### Finding the pressure that gives BN (zinc blende) the wanted density

This entry searches for the pressure at which the density of BN (zinc blende) is 3.488 g/cm³, allowing 0.007 g/cm³. PET-OMat-S calculations in UPET 0.3.1 supply the values. The setup allows runs at 0, 4, 8 and 16 GPa, with no settings in between or beyond these.

The run at 8 GPa comes out at 3.542 g/cm³. The value so far is too high. Since pressure raises the density, the next run moves to 4 GPa, which gives 3.506 g/cm³. The value changed the right way but not enough, so I go on to 0 GPa, which gives 3.469 g/cm³. No setting reaches the target of 3.488 g/cm³ within the tolerance. The neighbouring settings 0 GPa and 4 GPa give results on either side of it, but neither is close enough. The closest is 4 GPa, with 3.506 g/cm³. A straight line between the two results reaches the target at about 2.1 GPa.

Below is the full list of these runs, in the order in which they were run.

```
pressure (GPa),density (g/cm³)
8,3.542
4,3.506
0,3.469
```